We want the biaxial strain in the (010) plane at which the density of WMo6 (Fmmm) comes to 11.71 g/cm³, give or take 0.02 g/cm³. Calculations with PBEsol in VASP 6.6.1 should tell us. The choice is restricted to the settings we can actually run, which are -3, -2, -1 and 0 %.

Starting point: −1 %, which gives 11.83 g/cm³. So far the result is too high. We know that stretching a crystal usually lowers its density, so that points to 0 % as the next setting. It gives 11.70 g/cm³.

That result is within the tolerance, which wraps up the search after two runs. For the record, an interpolation between runs puts exactly 11.71 g/cm³ at about −0.08 %.